Sought: the pressure that gives CrMoO6 (P4/mmm) a mean nearest-neighbour distance of 1.813 Å ± 0.001 Å. Method: r2SCAN. Program: VASP. Calculations are available only at 0, 2.5, 5 and 7.5 GPa.

The search begins at 2.5 GPa with a result of 1.826 Å. It is known that pressure usually brings the atoms closer together. As the value so far is too high, the search continued with 5 GPa. The result was 1.819 Å. By a linear estimate from the two latest runs, the target lies at about 7.1 GPa. The run is made at 7.5 GPa, the nearest possible setting, and gives 1.813 Å. The deviation from the target 1.813 Å is within the tolerance, so the search stops here.